Search over thickness of a film with (100) faces for a target surface energy in InBi (P4/nmm)

Calculations with PBEsol in VASP 6.6.1 determine at which thickness of a film with (100) faces the surface energy of InBi (P4/nmm) comes to 0.40 J/m² within 0.01 J/m². The available settings are limited to 4.9, 7.3, 9.8 and 12.2 Å.

The search begins at 9.8 Å, which gives 0.49 J/m². The result lies above the target, so we probe 7.3 Å to see which way the value moves. This run gives 0.47 J/m². The direction is right but the step too small, so the next run uses 4.9 Å and gives 0.40 J/m². This lies within the tolerance of the target, and the search ends here.

All runs from the procedure above appear in the following table in the order we carried them out.

```
thickness (Å)  surface energy (J/m²)
9.8                             0.49
7.3                             0.47
4.9                             0.40
```